Calculations with PBEsol, run in VASP, were used to find the biaxial strain in the (001) plane that brings the density of Si6GeC3 (Cm) to 3.183 g/cm³, allowing a deviation of 0.006 g/cm³. Calculations for this entry are available only at -1, 0, +1 and +2 %.

The search begins at 0 %, where the result is 3.261 g/cm³. The value so far is too high, and since stretching a crystal usually lowers its density, the next setting to try is +2 %, which gives 3.181 g/cm³.

This result lies within the tolerance, and the search ends. Exactly 3.183 g/cm³ would correspond, by interpolation between the runs, to about +1.95 %.